Calculations with PET-MAD-S 1.6 in UPET 0.3.1 are used to find the biaxial strain in the (0001) plane at which MgCO3 (R-3c) has a minimum optical phonon frequency of 210.2 cm⁻¹, to within 0.5 cm⁻¹. Calculations are available for 0, +1, +2 and +3 % only.

The search is started at 0 %, which gives 211.9 cm⁻¹. Since the value at the extreme setting was already too high, the search is limited to the settings on one side. +2 % is tried next and gives 206.4 cm⁻¹.

The target is estimated at about +0.6 % by a straight line through the last two points. A run at +1 %, the nearest available setting, gives 210.0 cm⁻¹. With this, the tolerance is satisfied. In total, three runs were made.